Selection among point defects in crystals that contain zirconium by substitution energy

The target is a substitution energy of 7.460 eV, within 0.200 eV. The candidates are 9 point defects in crystals that contain zirconium. One candidate at a time is calculated with PBE in VASP.

Earlier calculations give the change in volume per atom of each candidate. The table lists these values.

```
candidate  crystal structure                      defect  change in volume (%)
Ba2ZrTiO6               P4mm  Hf-doped, cell of 40 atoms                −0.353
ZrSe               NiAs type  Pb-doped, cell of 36 atoms                 2.506
Zr2TiN3               I4/mmm  Bi-doped, cell of 30 atoms                 2.899
ZrN                NiAs type   C-doped, cell of 36 atoms                 0.435
Zr3HfCN3                 R3m  Ta-doped, cell of 32 atoms                −0.906
ZrNi                    Cmcm  Hf-doped, cell of 24 atoms                −0.280
ZrHfSi2O8                I-4  In-doped, cell of 24 atoms                 6.260
ZrHfAs2                P-6m2  Sb-doped, cell of 32 atoms                 1.165
ZrHf2BC2                P3m1  Ti-doped, cell of 24 atoms                −1.707
```

The choice of candidate follows a rule for point defects in crystals that contain zirconium. In earlier results, a larger change in volume per atom mostly came with a higher substitution energy.

The calculation for C-doped ZrN comes first. Its substitution energy is 1.821 eV. The result falls short. Next comes Bi-doped Zr2TiN3, with a larger change in volume per atom of 2.899 %. The calculation gives 7.460 eV. With this result the search is complete after two runs. This crystal is the answer.